### A survey of crystals that contain lead for a chosen mean nearest-neighbour distance

Calculations with r2SCAN in the unnamed plane-wave code are used to identify which of 13 crystals that contain lead reaches a mean nearest-neighbour distance of 2.4834 Å, within 0.0300 Å, by taking the candidates one at a time. The mean atomic mass is already known for every candidate, and the table below lists it.

| candidate | structure | mean atomic mass (u) |
|---|---|---|
| Zn2Pb3Te4Se | C2/m | 134.2 |
| SiGe4Sn2Pb | Pm | 95.4 |
| TiSnPb2O6 | Fm-3m | 67.7 |
| Hf2Pb3O7 | I4/mmm | 90.9 |
| Si2Ge4SnPb | Cm | 84.1 |
| Ge2Pb2Te3Se | Pmmm | 127.7 |
| NbPbS2 | P6_3/mmc | 91.1 |
| SnPb2S3 | Immm | 104.9 |
| Pb3SeS2 | I4/mmm | 127.4 |
| Rb2PbO3 | Cmcm | 71.0 |
| ZnAl2PbO6 | P-6m2 | 42.3 |
| Hg3PbTe4 | P-43m | 164.9 |
| SrHfSnPbO6 | Pmmm | 68.8 |

Among crystals that contain lead, a higher mean atomic mass has mostly gone together with a larger mean nearest-neighbour distance in earlier results, and the search uses this to decide which candidate to try.

The search begins with Rb2PbO3, which yields 2.3263 Å. Because the last value is too low, the next candidate should have a higher mean atomic mass. Si2Ge4SnPb, at 84.1 u, is chosen and yields 2.4706 Å. With that, the search is over, since this crystal matches the target within the tolerance after two runs.